For SrTiO3 (I4/mcm), I want to know at which biaxial strain in the (001) plane the effective electron mass equals 0.741 mₑ to within 0.004 mₑ. I run VASP with AM05+U at a series of settings to find out. Runs are possible only at -3, -2, -1 and 0 %, so the answer has to come from these settings.

My first calculation was at -2 %. The result is 0.713 mₑ. The value is below the target, and with a single point I cannot tell which way to move. I tried 0 % next and got 0.655 mₑ. From a straight line through the two most recent points, the target should be near -3.0 %. Running at -3 %, the closest available setting, gives 0.741 mₑ. This result lies within the tolerance, and I ended the search at this point.